At which strain along [1-100] under uniaxial stress would the volume per atom of Si2Ge3Sn7 (P3m1) come to 30.343 Å³, within 0.030 Å³? This was determined by PBE calculations in VASP 6.6.1. Only the settings -2.4, -1.6, -0.8 and 0 % were available for the runs.

At 0 %, the first run gave 30.442 Å³.

At this point the result was too high. It is known that stretching a crystal usually gives it more volume. The search therefore moved to -1.6 %, which gave 30.290 Å³.

Following a straight line through the last two points, the target was expected at about -1.04 %. The next run, at -0.8 %, gave 30.426 Å³.

No setting satisfied the tolerance. The results for the neighbouring settings -1.6 % and -0.8 % enclosed the target of 30.343 Å³, and the closer one was for -1.6 %, at 30.290 Å³. A straight line through both results crossed the target at about -1.29 %.